## Biaxial strain in the (001) plane and the density of MgAl3B8 (Pmmm)

The question addressed here is at which biaxial strain in the (001) plane the density of MgAl3B8 (Pmmm) comes to 3.05 g/cm³, allowing a deviation of 0.01 g/cm³. Calculations with PBE, run in VASP 6.6.1, are used to answer it. Calculations in this data set can be run only at 0, +1.2, +2.4 and +3.6 %, and no intermediate settings are available.

The initial run is made at +2.4 % and gives 2.91 g/cm³. The value so far was too low, and since stretching a crystal usually lowers its density, the search moved to +1.2 %, which gave 2.98 g/cm³. A straight line through the last two runs reaches the target at about 0.0 %. The nearest available setting is 0 %, and the run there gives 3.05 g/cm³. That result lies close enough to the target of 3.05 g/cm³, and no further runs were needed.